Here we search for the biaxial strain in the (100) plane that brings the density of HfO2 (P4_2/nmc) to 10.496 g/cm³, to within 0.030 g/cm³. Each trial is a calculation with PBEsol in VASP 6.6.1. Only -2.4, -1.2, 0, +1.2 and +2.4 % are available as settings for the runs, and any answer must be chosen from among them.

To get started, we calculate at 0 % and obtain 10.797 g/cm³. Since the result so far is too high and since stretching a crystal usually lowers its density, the sensible next step is +1.2 %. Running it gives 10.642 g/cm³. A straight line through the last two runs reaches the target at about +2.3 %. The nearest setting available is +2.4 %, and it gives 10.489 g/cm³. That result is close enough to the target, 10.496 g/cm³, and the search ends after three runs.